Which of 16 films that contain silicon has a work function of 4.0 eV, give or take 0.1 eV? To answer this, we calculate the work function of one candidate after another, using PBEsol in Quantum ESPRESSO 7.5.

Before starting, we gather the mean nearest-neighbour distance of each candidate from earlier calculations in the following table.

<table>
<tr><th>candidate</th><th>crystal structure</th><th>film</th><th>mean nearest-neighbour distance (Å)</th></tr>
<tr><td>HfTaSi(010)</td><td>Ima2</td><td>6.3 Å</td><td>2.590</td></tr>
<tr><td>WMoSi4(110)</td><td>Cmme</td><td>5.9 Å</td><td>2.424</td></tr>
<tr><td>ZrSi(110)</td><td>Cmcm</td><td>10.5 Å</td><td>2.554</td></tr>
<tr><td>NiPtSiGe(100)</td><td>Pmn2_1</td><td>5.3 Å</td><td>2.319</td></tr>
<tr><td>Si2GeC(11-20)</td><td>R3m</td><td>8.5 Å</td><td>2.067</td></tr>
<tr><td>NiPdSi2(010)</td><td>Pmc2_1</td><td>11.7 Å</td><td>2.325</td></tr>
<tr><td>La2HgSi2Pb(010)</td><td>Imm2</td><td>4.6 Å</td><td>2.758</td></tr>
<tr><td>HfPdSi(001)</td><td>Pnma</td><td>3.8 Å</td><td>2.467</td></tr>
<tr><td>FeCoSi2(100)</td><td>P2_1</td><td>4.4 Å</td><td>2.266</td></tr>
<tr><td>TiSi(010)</td><td>Pnma</td><td>5.4 Å</td><td>2.431</td></tr>
<tr><td>TiPdSi2(100)</td><td>Pmn2_1</td><td>3.9 Å</td><td>2.455</td></tr>
<tr><td>TiWSi2(100)</td><td>Pmn2_1</td><td>4.0 Å</td><td>2.498</td></tr>
<tr><td>NiSi(001)</td><td>–</td><td>8 Å, Ni at the surface</td><td>2.253</td></tr>
<tr><td>ScIrSi3(100)</td><td>I4mm</td><td>6.1 Å</td><td>2.417</td></tr>
<tr><td>ZrTiSi4(110)</td><td>F222</td><td>6.4 Å</td><td>2.496</td></tr>
<tr><td>CaSi(001)</td><td>Cmcm</td><td>9.7 Å</td><td>2.725</td></tr>
</table>

Among films that contain silicon, earlier results show that the work function is mostly smaller when the mean nearest-neighbour distance is larger, which gives us a sensible order in which to test the candidates.

The calculation for ScIrSi3(100), our first candidate, yields 4.5 eV.

Too high. A crystal with a larger mean nearest-neighbour distance should bring us closer, so we try ZrSi(110) with 2.554 Å, which gives 2.8 eV.

A straight line through the last two results puts the target at a mean nearest-neighbour distance of about 2.457 Å. Nearest remaining: TiPdSi2(100) (2.455 Å), which gives 4.6 eV.

A straight line through the last two results puts the target at a mean nearest-neighbour distance of about 2.488 Å. Of the candidates left, ZrTiSi4(110) is closest, at 2.496 Å. It gives 4.0 eV.

This is the crystal we wanted, found after four runs.